The biaxial strain in the (001) plane giving Zr3HfO8 (Amm2) a density of 7.32 g/cm³ (within 0.02 g/cm³) is sought. Each run uses PET-MAD-S 1.6+D3(BJ) in UPET 0.3.1. Runs are available only at -3, -2, -1 and 0 %.

Run 1, at 0 %: 7.20 g/cm³.
−1 % was chosen next because stretching a crystal usually lowers its density and the value so far is too low. It gives 7.32 g/cm³.
That meets the tolerance. No further runs needed.